For Ge2SiN4 (Cc), the biaxial strain in the (001) plane is to be found at which the band gap equals 2.84 eV to within 0.03 eV. The question is answered by calculations with PBEsol, using GPAW. No settings other than -1.5, -0.75, 0, +0.75 and +1.5 % were considered in the calculations.

First, a run at 0 % is performed, giving 2.64 eV. As the value is too low and a single run gives no direction, a further run at -0.75 % is required. It gives 2.75 eV. By a linear estimate from the last two runs, the target lies at about -1.36 %. The run is made at the nearest available setting, -1.5 %, and gives 2.83 eV. The deviation from the target is within the tolerance. The search was therefore closed.